This section describes a search for the biaxial strain in the (001) plane that brings the mean nearest-neighbour distance of ZrSiO4 (I4_1/a) to 1.739 Å, within 0.001 Å. All runs use PBE in VASP 6.6.1. Calculations are available only at the following settings: -1, -0.5, 0, +0.5 and +1 %.

At 0 %, the starting point, the calculation returns 1.748 Å. The present value is too high. As stretching a crystal usually moves its atoms apart, the appropriate next setting is -1 %. The calculation at this setting gives 1.739 Å. The result matches the target within the tolerance, and the workflow stops after two runs.